**Which biaxial strain in the (001) plane gives Si5Ge (Cm) the density we want?**

I want the density of Si5Ge (Cm) to come to 2.645 g/cm³, within 0.007 g/cm³, and I search for the biaxial strain in the (001) plane that achieves this with PBEsol calculations in Quantum ESPRESSO. Keep in mind that the calculations cover just -1.2, 0, +1.2 and +2.4 %. Values in between were not computed.

I begin with −1.2 %, which yields 2.734 g/cm³. The current result is too high. I use the fact that stretching a crystal usually lowers its density to choose the side, and run 0 %. The result is 2.688 g/cm³. The linear estimate from the last two runs is about +1.1 %. I use +1.2 %, the nearest available setting, which gives 2.642 g/cm³. That is within the tolerance, which ends the search.

I summarize the runs described so far in this table, keeping the order in which they were done.

| strain (%) | density (g/cm³) |
|---|---|
| −1.2 | 2.734 |
| 0 | 2.688 |
| 1.2 | 2.642 |